We seek, among 9 crystals that contain germanium, a crystal whose band gap equals 1.645 eV to within 0.200 eV, calculating the band gap of each candidate in turn with GPAW using HSE06@PBE. The crystal structures used here had previously been relaxed with PBEsol.

Each candidate's mean atomic mass, known from the outset, is collected in the table that follows.

| candidate | structure | mean atomic mass (u) |
|---|---|---|
| BaLiAgGeSe4 | I-4 | 80 |
| Zr2SiGeO8 | P3 | 34 |
| Si2GeSnO8 | Cmmm | 31 |
| ZnGeO3 | C2/c | 37 |
| Y2Ge2O7 | C2/m | 40 |
| Ca2Ge | antifluorite | 51 |
| GeC | R-3m | 42 |
| Si3Ge5Sn2 | C2 | 68 |
| MgGeS3 | R-3 | 39 |

Earlier results for crystals that contain germanium show that those with a higher mean atomic mass mostly have a smaller band gap, and this trend guided the choice of candidates.

Beginning with ZnGeO3, one obtains a band gap of 3.845 eV. Too high a result leads next to Ca2Ge, whose mean atomic mass of 51 u is higher, and the calculation gives 1.076 eV. Too low a result leads next to GeC, whose mean atomic mass of 42 u is lower, and the calculation gives 1.139 eV. As the result falls short of the target, the search turns to a crystal with a lower mean atomic mass, namely MgGeS3 (39 u), and obtains 1.710 eV. As this result meets the target within the tolerance, this crystal is the one being looked for, and the search was complete after four runs.